### Finding the biaxial strain in the (110) plane that brings AlBP2 (P-4m2) to a chosen volume per atom

At which biaxial strain in the (110) plane does the volume per atom of AlBP2 (P-4m2) reach 15.619 Å³, within 0.020 Å³? Calculations with PBEsol in GPAW answer this. Each candidate setting must come from this list: -2.25, -1.5, -0.75 and 0 %.

The first run, at 0 %, gives 15.735 Å³. The current value is too high. It is known that stretching a crystal usually gives it more volume, so the search shifts to -1.5 % and finds 15.474 Å³. A linear estimate from the last two results points to about -0.67 %. We run the closest setting, -0.75 %, and get 15.606 Å³. This result lies close enough to the target of 15.619 Å³, and the search ends after three runs.